Dependence of the volume per atom of ZrHfSiGeO8 (I-4) on biaxial strain in the (001) plane

For ZrHfSiGeO8 (I-4), the biaxial strain in the (001) plane is sought at which the volume per atom comes to 10.012 Å³, with a tolerance of 0.020 Å³. The runs are PET-MAD-S 1.6+D3(BJ) calculations performed in UPET. Runs can be performed at -1.6, -0.8, 0, +0.8 and +1.6 % and at no other settings.

The first run, at +0.8 %, gives 10.104 Å³. The current value is too high. It is known that stretching a crystal usually gives it more volume. The search therefore moves to −0.8 %, which yields 9.921 Å³. Linear estimation from the last two results places the target near 0.00 %. The closest setting available is 0 %, where the value is 10.011 Å³. Since this is within the tolerance, the search terminates here, having required three runs.